This search looks through 12 crystals of three elements for a Debye temperature of 241.1 K, within 9.0 K. I ran PBEsol+D3 calculations in GPAW for one candidate after another. From earlier calculations I already have the volume per atom for every candidate, as shown in the following table.

```
candidate	volume per atom (Å³)
Zn3Te2Se (I-4m2)	25.200
GaB3N4 (P-43m)	7.204
Ga2AsP (P-4m2)	21.425
Mg3ZnSe4 (P-43m)	24.456
CsNa2Bi (Heusler)	32.687
Cd3Te2Se (I-4m2)	30.822
CsNa2Sb (Heusler)	31.062
GaInP2 (P-4m2)	22.493
GaIn3P4 (P-43m)	23.632
CsZnCl3 (cubic perovskite)	24.091
In2BiAs (P-4m2)	31.887
Ga3InP4 (P-43m)	21.376
```

For crystals of three elements, earlier results show that a larger volume per atom mostly goes with a lower Debye temperature, and I choose the next candidate on that basis. I began with In2BiAs, whose Debye temperature I calculated as 169.3 K. Since the value falls short of the target, I took Cd3Te2Se, whose volume per atom is smaller at 30.822 Å³. The result was 162.5 K. For Cd3Te2Se the value moved the wrong way, so the volume per atom is only a rough guide. The search continued. To bring the value up, I picked Zn3Te2Se, with a smaller volume per atom (25.200 Å³), and got 236.6 K. That matches the target of 241.1 K within the tolerance, so this is the crystal I was after.